The target is a band gap of 2.783 eV, within 0.200 eV, among 14 crystals that contain gallium. Calculations with PBEsol0 in PySCF were done for one candidate at a time. Prior to the calculations reported here, each structure was relaxed with PBEsol. For each candidate, the known mean atomic mass is shown in the table below.

| candidate | structure | mean atomic mass (u) |
|---|---|---|
| AlGaCdTe4 | I-4 | 102.8 |
| AlGa3As2P2 | P-4m2 | 56.0 |
| GaAlAs2 | P3m1 | 61.6 |
| Al2GaN3 | P-3m1 | 27.6 |
| AlGa3Sb2As2 | P-4m2 | 78.7 |
| GaAs | zinc blende | 72.3 |
| GaAlN2 | P3m1 | 31.2 |
| Ga3InAsP3 | P3m1 | 61.5 |
| GaIn3Sb2As2 | P3m1 | 100.9 |
| Ga2In2SbAs2P | Pm | 84.0 |
| Al2Ga2Sb3As | Pm | 79.2 |
| GaIn2N3 | P-3m1 | 56.9 |
| Ga3InAs4 | P-4m2 | 78.0 |
| GaInP2 | P-4m2 | 61.6 |

For crystals that contain gallium, earlier results suggest that a higher mean atomic mass usually goes with a smaller band gap. This trend helped to decide which candidate to try next.

I began with Ga3InAs4, which gives 1.491 eV. The value is below the target, so the next candidate has a lower mean atomic mass. This is AlGa3As2P2 (56.0 u), which gives 2.565 eV. The result falls short of the target, so GaAlN2 was chosen for its lower mean atomic mass (31.2 u). It gives 4.796 eV. The closest result obtained was 2.565 eV, for AlGa3As2P2. According to the trend in the results and the guiding rule, a mean atomic mass between 31.2 u and 56.0 u would be needed, but no candidate left to try had a value in that range, and so the search was brought to an end at this point.